This search looks for a shear modulus of 69.0 GPa, within 2.0 GPa, among 11 crystals that contain magnesium. Each candidate is calculated in turn with PBEsol in VASP. Previous calculations provide the formation energy for all candidates. The table below collects them.

\begin{tabular}{lrr}
\hline
candidate & structure & formation energy (eV/atom) \\
\hline
LaMg2TaO6 & R-3 & -2.9867 \\
MgAl4CdS8 & F-43m & -1.1175 \\
Mg4Se3S & Pm-3m & -1.3059 \\
SrMg2AsP & P3m1 & -0.9646 \\
MgZnSe2 & R3m & -0.9216 \\
Mg6WTeO12 & R-3 & -2.4295 \\
Mg4TeS3 & Pm-3m & -1.2040 \\
MgCdHgS3 & P3m1 & -0.7308 \\
Ca3MgO4 & P4/mmm & -2.9274 \\
MgPbSe2 & R-3m & -0.8651 \\
SrMg2 & P6\_3/mmc & -0.1091 \\
\hline
\end{tabular}

In earlier results for crystals that contain magnesium, a higher formation energy usually accompanies a lower shear modulus. Candidates are chosen with this in mind.

Ca3MgO4 is calculated first. The result is 84.1 GPa. The value lies above the target, so we move to a higher formation energy. Mg6WTeO12 has -2.4295 eV/atom and gives 68.4 GPa. This lies within the tolerance, so this crystal is the one looked for.